A crystal with a chosen density from among crystals that contain oxygen

The question here is which of 12 crystals that contain oxygen has a density of 8.6 g/cm³, within 0.2 g/cm³. The density is calculated with PBE in VASP 6.6.1, for one candidate at a time.

For guidance we have the mean atomic mass of each candidate, which is known in advance and given in the following table.

| candidate | structure | mean atomic mass (u) |
|---|---|---|
| SrCaCd2O4 | P4/mmm | 52.1 |
| Li2TaOsO6 | R3 | 48.1 |
| SiGeO4 | Ima2 | 27.5 |
| YAl2BiO6 | I-42m | 44.8 |
| Sr2RuS2O2 | Imm2 | 53.2 |
| LaAl2SbO6 | R3 | 41.1 |
| Sc2GaInO6 | P-3m1 | 37.0 |
| DyBi2O4F | P4/mmm | 82.9 |
| Ba2GaAuO4 | P4/mmm | 75.7 |
| CaMn2O4 | Fddd | 30.6 |
| KTaBi2O6 | P4mm | 73.4 |
| KScZr2O6 | Amm2 | 36.2 |

Earlier results for crystals that contain oxygen show that those with a higher mean atomic mass mostly have a higher density as well, and this guides the choice among the candidates.

1. The search starts with SrCaCd2O4, and the result is 5.5 g/cm³.
2. As the last result is too low, we move to DyBi2O4F, whose mean atomic mass is higher at 82.9 u, and obtain 8.6 g/cm³.

With this value inside the tolerance, the crystal in question has been found.